Among 11 crystals of space group I4/mmm, the aim was to find one with a mean nearest-neighbour distance of 2.1339 Å within 0.0300 Å. The mean nearest-neighbour distance was calculated for one candidate at a time with LDA in VASP.

The mean atomic mass was already known for every candidate and is listed below.

```
candidate  mean atomic mass (u)
Fe3Pd4Pt                   98.5
Ru8W                      110.3
Au4WO4                    115.1
Ag4WO4                     75.5
Sr2MnO4                    42.0
AlSn2                      88.1
TaW5Mo2                   161.5
KNa2BN2                    20.7
Cu4WO4                     55.8
Ti4TaC5                    43.2
Li4WO4                     30.6
```

Earlier results for crystals of space group I4/mmm showed that those with a higher mean atomic mass mostly had a larger mean nearest-neighbour distance. This guided the choice of candidates.

The search began with Fe3Pd4Pt, which gave 2.6139 Å. Since the value exceeded the target, the next candidate had a lower mean atomic mass. This was Ti4TaC5 (43.2 u), which gave 2.1207 Å. This crystal met the requirement, and the search ended after two runs.